Strain along [001] under uniaxial stress and the transverse strain of In6AsP5 (Cm)

Calculations with PBEsol in GPAW show at which strain along [001] under uniaxial stress the transverse strain of In6AsP5 (Cm) comes to -0.271 %, within 0.060 %. The available settings are -2, -1, +1 and +2 %. No others can be used.

At -2 %, the first run yields 0.579 %.

The value so far is too high. It is known that a crystal that is stretched in one direction usually shrinks across it. The next run therefore used +1 % and gave -0.280 %.

The value falls within the tolerance. The search took two runs in all.